### Uniaxial stress of ZnS (zinc blende) as a function of strain along [110] under uniaxial stress

Target: a uniaxial stress of -0.752 GPa ± 0.100 GPa for ZnS (zinc blende). Parameter varied: strain along [110] under uniaxial stress. Method: r2SCAN+D3(BJ), GPAW. The available settings are limited to -1, -0.5, +0.5 and +1 %, and each run uses one of these.

The first run is made at +1 % and gives 0.986 GPa. The current result is too high. It is known that more stretching needs more tensile stress, so the search moves to -0.5 %, where the value is -0.504 GPa.

Not far enough yet. The next setting, -1 %, lies further in the same direction and returns -1.018 GPa. The search ends without a match. Settings -1 % and -0.5 % are adjacent, and their results bracket the target of -0.752 GPa, yet both fall outside the tolerance. The closest is -0.5 %, giving -0.504 GPa. Linear interpolation between them places the target at about -0.74 %.